Looking for a target band gap among crystals with the half-Heusler structure

The question here is which of 10 crystals with the half-Heusler structure has a band gap of 0.937 eV, within 0.050 eV. We calculate the band gap for one candidate at a time with SCAN in GPAW. For each candidate, the formation energy is already known from earlier calculations:

```
candidate  formation energy (eV/atom)
NbGaPt                          −0.94
TiNiSi                          −0.85
TiNiSn                          −0.68
TiNiGe                          −0.83
NbInPt                          −0.75
ZrPtGe                          −1.34
NaSrP                           −0.96
VFeBi                            0.17
VFeP                            −0.71
NaSrSb                          −0.90
```

Among crystals with the half-Heusler structure, a higher formation energy has mostly gone together with a smaller band gap in earlier results, which helps guide the choice here.

The first candidate, VFeP, gives 0.673 eV. Since that falls short, we go for a lower formation energy. NaSrSb, with a formation energy of −0.90 eV/atom, gives 1.968 eV. A linear estimate from the last two results points to a formation energy of roughly −0.75 eV/atom. The closest remaining candidate is NbInPt, at −0.75 eV/atom, which gives 0.941 eV. The result falls inside the tolerance, so this crystal is the one we were after.